This section determines the pressure that brings the lattice parameter c of Ta2Nb3N5 (R-3m) to 37.908 Å within 0.030 Å. The calculations use PBEsol in VASP. We can run the calculation only at 0, 5, 10 and 20 GPa.

The search opens with a run at 20 GPa. It yields 37.223 Å. So far the value is too low. Given that pressure usually shortens the lattice parameters, the search turns to 5 GPa, where the calculation yields 37.706 Å. A linear estimate from the last two runs places the target near -1.3 GPa. We run at 0 GPa, the closest available setting, and obtain 37.895 Å. This lies within the tolerance, and the search ends after three runs.

For reference, the next table gathers all of these runs in the sequence in which they were performed.

| pressure (GPa) | c (Å) |
|---|---|
| 20 | 37.223 |
| 5 | 37.706 |
| 0 | 37.895 |